The task is to find, among 10 films that contain antimony, a crystal whose electron affinity is 4.62 eV to within 0.04 eV. Each candidate is calculated in turn with PBE+D3(BJ), using CP2K 2026.2. The crystal structures used here had been relaxed beforehand with PBEsol.

The following table shows the band gap for each candidate, as obtained in earlier calculations.

| candidate | crystal structure | film | band gap (eV) |
|---|---|---|---|
| AlInB2Sb4(010) | Cm | 4.0 Å | 0.99 |
| CuSbS2(100) | Pnma | 6.0 Å | 0.29 |
| GaInSbP(11-20) | R3m | 8.4 Å | 0.87 |
| In2SbP(11-20) | R3m | 6.6 Å | 0.29 |
| NaSbTeSe(11-20) | R3m | 6.3 Å | 0.63 |
| Al2In3Sb4As(11-20) | R3m | 4.4 Å | 1.33 |
| Al2Ga2SbAs3(11-20) | R3m | 10.2 Å | 0.52 |
| Al2Ga2InSb5(11-20) | R3m | 8.8 Å | 0.67 |
| Al4SbAsP2(11-20) | R3m | 10.0 Å | 0.39 |
| KSbO2(001) | C2/c | 11.5 Å | 1.85 |

We can guide the search with a trend seen in earlier results for films that contain antimony: where the band gap is larger, the electron affinity is mostly smaller. We start with Al2Ga2SbAs3(11-20), whose electron affinity comes out as 4.37 eV. That falls short of the target, so we move to CuSbS2(100), which has a smaller band gap of 0.29 eV. The calculation gives 4.65 eV. This crystal is therefore the one we were looking for, and the search ends here.